### Searching among crystals of space group R3m that contain carbon for a target Fermi velocity

In this section I try to find which of 12 crystals of space group R3m that contain carbon has a Fermi velocity of 3.732 ×10⁵ m/s to within 0.100 ×10⁵ m/s, calculating the Fermi velocity of one candidate after another with WC in FLEUR. The crystal structures used here had already been relaxed with PBEsol before these calculations were carried out. Each candidate is listed below together with its mean atomic mass, which was known in advance.

\begin{tabular}{lr}
\hline
candidate & mean atomic mass (u) \\
\hline
TiCrSiC & 34.99 \\
RuWC & 98.97 \\
TiNbC & 50.93 \\
TaSiC2 & 58.26 \\
TiWC & 81.24 \\
TiTaC & 80.28 \\
ZrTaCN & 74.55 \\
TiCrCN & 31.47 \\
MoSiC2 & 37.01 \\
WMoC & 97.27 \\
NbWC & 96.25 \\
HfCrSiC & 67.65 \\
\hline
\end{tabular}

Since earlier results for crystals of space group R3m that contain carbon show that a higher mean atomic mass generally comes with a higher Fermi velocity, this was used as a guide in the search.

The first calculation was done for TiCrCN, and the result is 2.392 ×10⁵ m/s. Since the result is too low, I chose a crystal with a higher mean atomic mass next, namely TiNbC (50.93 u), and it gives 3.313 ×10⁵ m/s. According to a straight line through the last two results, a mean atomic mass of about 59.78 u should meet the target. The closest of the remaining crystals is TaSiC2, with 58.26 u, which gives 3.706 ×10⁵ m/s. This meets the target of 3.732 ×10⁵ m/s within the tolerance, so the search ends with this crystal after three runs.